Screening point defects in crystals that contain sulfur for a target change in volume per atom

The task is to find, among 12 point defects in crystals that contain sulfur, a crystal whose change in volume per atom is -0.884 % within 0.200 %. Each candidate is calculated in turn with optB88-vdW, using CP2K.

The table below gives the distance to the site's neighbours of each candidate, taken from earlier calculations.

| candidate | crystal structure | defect | mean distance to neighbours (Å) |
|---|---|---|---|
| HfTiSn2S8 | Cm | Sb-doped, cell of 24 atoms | 2.642 |
| MoS2 | P6_3/mmc | 12.5% Nb, +1% biaxial strain in the (0001) plane | 2.449 |
| HfS2 | CdI2 type | 8.33% N, +3% biaxial strain in the (0001) plane | 2.056 |
| Sn2TeS3 | P3m1 | Cl-doped, cell of 24 atoms | 2.885 |
| TaNbTe2SeS | P3m1 | P-doped, cell of 36 atoms | 2.472 |
| TaWTeS3 | P3m1 | 16.7% Cl | 2.554 |
| Nb2WMoS8 | Pmm2 | Ta-doped, cell of 24 atoms | 2.464 |
| WS2 | P6_3/mmc | Lu-doped, cell of 24 atoms | 2.549 |
| Cd6Se5S | Cm | 20% Cl | 2.799 |
| TaS2 | P6_3/mmc | Cl-doped, cell of 24 atoms | 2.599 |
| W2Te3S | Pm | 25% Sb | 2.727 |
| PtSeS | P3m1 | 8.33% P | 2.418 |

Previous results for point defects in crystals that contain sulfur suggest that a larger distance to the site's neighbours generally accompanies a larger change in volume per atom. The choice of candidate is guided by this.

1. For the first candidate, Ta-doped Nb2WMoS8, we obtain a change in volume per atom of 0.058 %.
2. Too high, so a smaller distance to the site's neighbours is wanted. We take PtSeS with 8.33% P (2.418 Å), which yields -1.581 %.
3. The result is below the target. The next candidate should have a larger distance to the site's neighbours, and MoS2 with 12.5% Nb, at 2.449 Å, gives -1.012 %.

This is the crystal we were looking for, so the search ends here.